Question: at which pressure does AlCuI3Br (Cm) reach a volume per atom of 27.5 Å³, to within 0.1 Å³? The answer comes from PBE+D3(BJ) calculations run in GPAW. Runs exist for 0, 0.5, 1 and 1.5 GPa and for no other settings.

Starting at 1 GPa, we get 28.0 Å³.

So far the result is too high. We know that pressure lowers the volume per atom, so the search moves to 1.5 GPa. That run gives 27.5 Å³.

It is within the tolerance, so the search is done after two runs.